**Choosing pressure to set the volume per atom of AlCd3Ni3As (Pmm2)**

Question: what pressure gives AlCd3Ni3As (Pmm2) a volume per atom of 15.4 Å³, within 0.1 Å³? The runs below use PET-OMat-S as implemented in UPET. Runs are available at 0, 2.5, 5 and 7.5 GPa and at no other settings.

Run one, at 2.5 GPa: 15.7 Å³.
The value so far is too high. Since pressure lowers the volume per atom, I moved to 7.5 GPa, which gives 15.0 Å³.
A linear estimate from the two latest runs gives about 4.6 GPa. The closest setting I can use is 5 GPa. It gives 15.4 Å³.
That is within the tolerance, so the search ends here.

Table of runs, in order of execution:

\begin{tabular}{lr}
\hline
pressure (GPa) & volume per atom (Å³) \\
\hline
2.5 & 15.7 \\
7.5 & 15.0 \\
5 & 15.4 \\
\hline
\end{tabular}